This section asks what share of O replaced by S brings the volume per atom of ZrTi3O8 (Cmmm) to 20.59 Å³. A tolerance of 0.50 Å³ applies, and the calculations use PBE in VASP. The accessible settings are limited to 0, 25, 62.5, 75 and 100 %.

A first run at 0 % gives 11.27 Å³.

The first run used an extreme setting, and its value was too low. Only settings on one side therefore remain. The next run uses 62.5 %. It gives 17.97 Å³.

A linear estimate from the last two results points to about 87 %. The closest setting that can be used is 75 %. It yields 18.16 Å³.

The direction was correct, but the step was too short. The search continues at 100 %, which yields 20.71 Å³.

This lies within the tolerance of the target, and the search ends.